Calculations with PBE+D3(BJ) in VASP 6.6.1 were used to determine the biaxial strain in the (0001) plane at which the maximum zone-centre phonon frequency without LO shift of Sb2Te2Se (R-3m) reaches 184.0 cm⁻¹, within 0.5 cm⁻¹. No settings other than -1.6, -0.8, 0, +0.8 and +1.6 % were considered in the calculations.

A first run is made at 0 %. It gives 180.2 cm⁻¹. This is too low, and the direction cannot be told from one run, so a second run is made at +0.8 %, giving 177.3 cm⁻¹. The target is estimated at about -1.05 % by a straight line through the two latest runs. The nearest setting that can be used is -0.8 %, and it gives 183.0 cm⁻¹. The direction of the last step was correct, but the step was too small. A run at -1.6 %, further in the same direction, gives 185.7 cm⁻¹. Between the neighbouring settings -1.6 % and -0.8 % the result passes through the target 184.0 cm⁻¹, but neither setting gives a value within the tolerance. A straight line through the two results meets the target at about -1.10 %. The closer setting is -0.8 %, with 183.0 cm⁻¹.